# Tuning the volume per atom of Ni3Ge (Cu3Au type) by biaxial strain in the (111) plane

Question: at which biaxial strain in the (111) plane does the volume per atom of Ni3Ge (Cu3Au type) reach 10.789 Å³, within 0.030 Å³? The answer is obtained from MS-PBEl calculations in VASP. Calculations are available only at -4.5, -3, -1.5 and 0 %.

An initial calculation at -4.5 % gives 10.367 Å³. The result is too low. The next setting, -1.5 %, was taken on the side indicated by the fact that stretching a crystal usually gives it more volume. It gave 10.777 Å³. This meets the target within the tolerance. No further runs were made.